## Looking through crystals that contain potassium for a crystal of the right formation energy

Among 9 crystals that contain potassium, the goal is a formation energy of -2.026 eV/atom, within 0.060 eV/atom. Candidates are calculated individually with SevenNet-0 using SevenNet.

For each candidate, the known mean atomic mass is given in the following table.

```
candidate          mean atomic mass (u)
KCl (rock salt)                    37.3
K2Sr2Si2O7 (P-3)                   32.4
KScNb2O6 (Amm2)                    36.6
KAlF4 (I-4m2)                      23.7
KSbF6 (P4_2/mcm)                   34.4
KNa4CuSb2 (R-3m)                   54.8
RbK2BiI6 (Fm-3m)                  113.4
KBa4Sb3O (I4/mcm)                 107.7
CsKHfH6O6 (R3)                     30.2
```

To choose the next candidate, it helps that for crystals that contain potassium a higher mean atomic mass has mostly gone with a higher formation energy in earlier results.

For the first calculation I took KNa4CuSb2. The result is -0.367 eV/atom. That is too high, so the next candidate should have a lower mean atomic mass: KAlF4, with 23.7 u. It gives -3.238 eV/atom. Fitting a straight line to the last two results suggests a mean atomic mass of about 36.8 u. Among the remaining candidates, KScNb2O6 (36.6 u) is nearest, and it gives -2.534 eV/atom. A straight line through the last two results puts the target at a mean atomic mass of about 45.9 u. Of the remaining candidates, KCl is closest, at 37.3 u, and it gives -2.036 eV/atom. This crystal matches the target within tolerance, which ends the search.